The aim here is a volume per atom of 23.8 Å³ for Ga4SbAs2P (R3m), to within 0.1 Å³, by adjusting the biaxial strain in the (0001) plane. Each trial is a calculation with PBEsol in VASP. Only the following settings can be computed: 0, +1, +2 and +3 %.

We begin at +3 %, which gives 24.5 Å³. The value so far is too high. Since stretching a crystal usually gives it more volume, the next setting to try is +1 %, on the side this points to. It gives 23.8 Å³. That result lies within the tolerance, and the search ends here, after two runs.